The biaxial strain in the (0001) plane is sought at which ZrSiC2 (P3m1) has a minimum direct gap of 0.949 eV, to within 0.004 eV. The minimum direct gap is calculated with LDA using SIESTA 5.4.2. Prior to these calculations, the structures were relaxed with r2SCAN. Calculations are available only at the following settings: -1.6, -0.8, 0, +0.8 and +1.6 %.

The first run, at 0 %, gives 0.911 eV.
Too low so far. The direction cannot be inferred from a single run, so the next run is at −0.8 %, with a result of 0.886 eV.
The last change moved away from the target. The next run is therefore made at +0.8 %, in the opposite direction, and gives 0.930 eV.
From a straight line through the two latest runs, the target lies at about +1.49 %. The nearest setting available is +1.6 %. It gives 0.951 eV.
The deviation from the target is within the tolerance. The search therefore ends.